### Search over biaxial strain in the (110) plane for a specified strain normal to the plane of InP (zinc blende)

Target for this series: a strain normal to the plane of 0.7 % for InP (zinc blende), within 0.1 %, by adjusting the biaxial strain in the (110) plane. Calculations are done with vdW-DF-cx in VASP. No settings other than -2, -1, +1 and +2 % could be computed in this series.

At +1 %, the result was −0.7 %. Given that a crystal that is stretched in a plane usually gets thinner across it, a value that is too low indicates on which side the next setting should lie. Accordingly, −2 % was chosen and gave 1.6 %. According to a linear estimate based on the last two runs, the target lies at about −0.8 %. The nearest possible setting is −1 %, and it gave 0.8 %. The result agrees with the target of 0.7 % within the tolerance, so no further runs are needed. The search took three runs.